At which strain along [0001] under uniaxial stress does the volume per atom of Sc3InN4 (R-3m) come to 11.279 Å³, within 0.020 Å³? Calculations with PET-MAD-S 1.6 in UPET answer this. Runs are possible at -4.5, -3, -1.5 and 0 % and at no other setting.

Starting at 0 %, the calculation gives 11.578 Å³. With the result too high, the choice of the next setting follows from the fact that stretching a crystal usually gives it more volume. Running −1.5 % gives 11.471 Å³.

Drawing a straight line through the last two results gives about −4.2 % for the target. The closest setting that can be run is −4.5 %. It gives 11.266 Å³. The value falls within the tolerance of the target, which completes the search in three runs.

The following table gives each run in turn, in the same order as the calculations were done.

| strain (%) | volume per atom (Å³) |
|---|---|
| 0 | 11.578 |
| −1.5 | 11.471 |
| −4.5 | 11.266 |